Biaxial strain in the (001) plane and the volume per atom of Rb2Se (antifluorite)

This section records a search for the biaxial strain in the (001) plane at which the volume per atom of Rb2Se (antifluorite) equals 44.3 Å³ to within 0.1 Å³. All runs used r2SCAN in VASP. My runs can be set up at -0.75, 0, +0.75 and +1.5 % and nowhere else.

My first run was at 0 %, and the result is 43.5 Å³. The current value is too low. From physics, stretching a crystal usually gives it more volume. The next setting is therefore +1.5 %, and there the value is 44.3 Å³. I accepted this value, since it lies within the tolerance, and made no further runs.